Task: find the biaxial strain in the (0001) plane that brings the minimum direct gap of LiInTe2 (R3m) to 0.55 eV. The result may deviate by 0.01 eV. We compute with mBJ in VASP. Before these calculations, the structures had been relaxed with PBEsol. The search is limited to the settings -1, 0, +1 and +2 %.

At 0 %, the first run yields 0.70 eV. Too high. A single run cannot show the direction. The next run is at +1 %. It yields 0.62 eV. From the last two runs, a straight line gives about +1.9 %. We take +2 %, the nearest setting. It returns 0.55 eV. The target of 0.55 eV is met within the tolerance. The search stops here.